**Finding the thickness of a hydrogen-capped film with (110) faces that gives SiGe (zinc blende) a chosen band gap**

For SiGe (zinc blende), the question is which thickness of a hydrogen-capped film with (110) faces gives a band gap of 1.48 eV within 0.06 eV. It is answered with PBEsol calculations, run in Quantum ESPRESSO 7.5. The choice is limited to 3.9, 5.9, 7.8 and 9.8 Å, since these are the only settings at which runs can be made.

At 9.8 Å, the first run yields 0.98 eV.

The search began at the edge of the available settings, where the result came out too low. This leaves one direction open, and the run with 5.9 Å gives 1.44 eV. At 5.9 Å, the value of 1.44 eV meets the target of 1.48 eV, after two runs.